### Search of films with (100) faces that contain tungsten for a given surface energy

Which of 12 films with (100) faces that contain tungsten has a surface energy of 3.431 J/m², within 0.100 J/m²? The surface energy is calculated with PBEsol in the unnamed code, one candidate at a time. Earlier calculations provide the mean nearest-neighbour distance of every candidate, listed below.

| candidate | crystal structure | film | mean nearest-neighbour distance (Å) |
|---|---|---|---|
| WMoN2(100) | Pmm2 | 4.3 Å | 2.0811 |
| TiWO5(100) | Pmn2_1 | 7.6 Å | 1.7779 |
| TiWO4(100) | Pmma | 3.9 Å | 1.8485 |
| WGeSn(100) | C2/m | 4.3 Å | 2.7327 |
| NbW2CN2(100) | C2 | 12.1 Å | 2.1196 |
| VWO4(100) | Cmmm | 9.9 Å | 1.8789 |
| Nb5W2(100) | I4/mmm | 4.8 Å | 2.6340 |
| TiW2(100) | Fmmm | 6.3 Å | 2.5993 |
| WMo(100) | C2/m | 4.4 Å | 2.5652 |
| TaW(100) | Cmmm | 8.0 Å | 2.6676 |
| VWN2(100) | Imm2 | 8.4 Å | 2.0419 |
| Ta8W(100) | I4/mmm | 9.8 Å | 2.7339 |

In earlier results for films with (100) faces that contain tungsten, the surface energy is mostly higher where the mean nearest-neighbour distance is larger. Candidates are chosen accordingly.

The first candidate is WMo(100), with a surface energy of 3.219 J/m². This is too low, so a crystal with a larger mean nearest-neighbour distance comes next: TaW(100), with 2.6676 Å. It gives 3.699 J/m². A linear estimate from the last two results places the target near a mean nearest-neighbour distance of 2.6104 Å. The closest remaining candidate is TiW2(100), at 2.5993 Å, giving 3.474 J/m². With the result inside the tolerance of the target, this crystal is the one sought. The search took three runs.